Here we search for the share of Ti replaced by Si that gives TiO2 (I4_1/amd) a volume per atom of 10.030 Å³, within 0.100 Å³. Each run is a calculation with PBEsol in VASP 6.6.1. We can only run the calculations at the following settings: 0, 25, 50, 75 and 100 %. Values in between are not available.

For a start, we try 25 %, which gives 10.656 Å³. Since the value is too high and we do not yet know which way to go, we add a run at 0 %, which gives 11.347 Å³. Following a straight line through the last two runs, the target should be at about 48 %. So we try 50 %, the nearest available setting, and get 10.062 Å³. Good, that lies within the tolerance of the target value. The search ends here.